## Screening crystals of space group Pmn2_1 by density

The task is to find, among 16 crystals of space group Pmn2_1, a crystal whose density is 9.188 g/cm³ within 0.400 g/cm³. Each candidate is calculated in turn with PBEsol, using VASP. For all candidates, the mean atomic mass is known in advance:

| candidate | mean atomic mass (u) |
|---|---|
| LaIn2BiO6 | 67.4 |
| GaBPN | 31.4 |
| NbBiO4 | 61.0 |
| TiNbSe4 | 76.1 |
| InPt2As | 145.0 |
| BaCaH4 | 30.2 |
| Mg2GaAgSe2S2 | 56.0 |
| NiPdB | 58.6 |
| TaVCN | 64.5 |
| MgCdGe2O6 | 37.8 |
| Al2NiPt | 76.9 |
| K2Na2AsCl | 39.1 |
| AuIrGe2 | 133.6 |
| GaIn2Sb2As | 103.0 |
| GaBSbN | 54.1 |
| MnFeNi2P2 | 48.4 |

Among crystals of space group Pmn2_1, a higher mean atomic mass mostly goes with a higher density, as earlier results show. The search uses this to pick candidates.

The first candidate is BaCaH4, with a density of 3.431 g/cm³.

The result is too low. With a higher mean atomic mass of 76.9 u, Al2NiPt is next and gives 9.390 g/cm³.

The match is within the tolerance, so the search over crystals is complete.